Which of 11 crystals of space group Pa-3 has a lattice parameter a of 6.689 Å, within 0.050 Å? We calculate the lattice parameter a for one candidate at a time, with optB88-vdW in VASP.

Each candidate comes with a known mean atomic mass, listed below.

```
candidate,mean atomic mass (u)
HfSe2,112.14
RuSe2,86.34
Se2C,56.65
PtSb2,146.20
PdTe2,120.54
PdSb2,116.65
PdSe2,88.12
CO2,14.67
PdS2,56.85
MgO2,18.77
RuTe2,118.76
```

Among crystals of space group Pa-3, a higher mean atomic mass mostly goes with a larger lattice parameter a, as earlier results show. This guides our next pick.

We start with HfSe2. The result is 6.598 Å. The value falls short. We choose RuTe2, whose mean atomic mass of 118.76 u is higher. The calculation yields 6.489 Å. RuTe2 breaks the rule of thumb. Its result moves away from the target. The mean atomic mass alone does not decide. We continue. We need a higher value, so we move to a higher mean atomic mass. PdTe2 has 120.54 u and gives 6.704 Å. This is the crystal we are looking for, so the search ends.